For Ta2VMn (P2/m), which biaxial strain in the (001) plane gives a mean nearest-neighbour distance of 2.654 Å, within 0.003 Å? I find out by running PBE calculations in VASP. You can choose among -2, -1, 0, +1 and +2 %, since these are the settings at which runs can be done.

Starting at 0 %, I obtain 2.626 Å. With the value too low, I look at what we know: stretching a crystal usually moves its atoms apart. This points me to +2 %, and that run gives 2.655 Å. The result lies within the tolerance, so I am done after two runs. Exactly 2.654 Å would lie at about +1.93 %, interpolating between the runs.